Which of 10 films that contain germanium has an electron affinity of 3.27 eV, within 0.06 eV? We calculate the electron affinity one candidate at a time with SCAN in VASP 6.6.1. Before these calculations, the structures were relaxed with r2SCAN.

We start from the band gap of each candidate, known from earlier calculations:

| candidate | crystal structure | film | band gap (eV) |
|---|---|---|---|
| MgGeO2(001) | Pnma | 5.0 Å | 3.30 |
| MgGeP2(110) | I-42d | 8.2 Å | 1.23 |
| ZrSiGe2O8(100) | Cmmm | 9.3 Å | 1.41 |
| Si4GeSn(11-20) | P3m1 | 6.1 Å, H-capped | 1.69 |
| CdGeAs2(110) | I-42d | 8.6 Å | 0.74 |
| Si3Ge(110) | Pmma | 4.1 Å, H-capped | 2.91 |
| Ge2Sb2Te5(010) | Cm | 12.0 Å | 0.49 |
| GeSiC2(100) | P-4m2 | 11.0 Å, H-capped | 2.19 |
| HfGeO4(10-10) | P6_3mc | 5.2 Å | 1.49 |
| Al2SiGeO7(010) | Cm | 7.8 Å | 3.53 |

Among films that contain germanium, a larger band gap has mostly gone with a smaller electron affinity in earlier results, and this guides which candidate we try. Candidate one: MgGeP2(110). Result: 4.37 eV. That result is too high, so a crystal with a larger band gap comes next: GeSiC2(100), whose band gap is 2.19 eV. It gives 2.65 eV. Following a straight line through the last two points, we look for a band gap near 1.84 eV. That leads to Si4GeSn(11-20) (1.69 eV), with a result of 3.29 eV. The value is within the tolerance, so the search ends with this crystal after three runs.